**Which strain along [1-100] under uniaxial stress brings SrGa2 (P6/mmm) to the wanted volume per atom**

You wanted to know at which strain along [1-100] under uniaxial stress SrGa2 (P6/mmm) has a volume per atom of 25.222 Å³, to within 0.010 Å³. I ran PET-OMAD-S in UPET at several settings to find out. The setup allows runs at -0.8, 0, +0.8 and +1.6 %, but not at any other setting.

The run at +0.8 % came first, with 25.118 Å³.

With the current value too low, and given that stretching a crystal usually gives it more volume, the sensible next step was +1.6 %. It produced 25.222 Å³. That meets the target: at +1.6 %, the value is 25.222 Å³. It took two runs.